## Tuning the mean nearest-neighbour distance of Na2CaOF2 (P4/mmm) by strain along [001] under uniaxial stress

The aim was to find the strain along [001] under uniaxial stress at which the mean nearest-neighbour distance of Na2CaOF2 (P4/mmm) came to 2.3146 Å, within 0.0020 Å. The runs used PBE in VASP 6.6.1. Only a fixed set of settings was available for the simulations: -0.5, 0, +0.5 and +1 %.

A first calculation at 0 % yielded 2.3022 Å.

The value so far was too low. Since stretching a crystal usually moves its atoms apart, the next run used +0.5 %, which gave 2.3137 Å.

That settled it. The result lay within the tolerance, and two runs had been enough.